**Finding the strain along [001] under uniaxial stress that sets the minimum direct gap of BiO2 (C2/c)**

At which strain along [001] under uniaxial stress does the minimum direct gap of BiO2 (C2/c) reach 1.388 eV, within 0.004 eV? We answer this with PBEsol calculations in the unnamed plane-wave code. We can only run the calculations at 0, +1, +2 and +3 %.

The first run, at 0 %, gives 1.315 eV. The first run used an end setting and gave a value that was too low. Only settings on one side remain. The next is +2 %, which gives 1.401 eV.

At 0 % and +2 % the value is on opposite sides of the target. A run at +1 % gives 1.379 eV. The search ends without a match. The target of 1.388 eV falls between the results for +1 % and +2 %, but both miss the tolerance. +1 % comes closest, at 1.379 eV. Linear interpolation gives about +1.4 % for the target.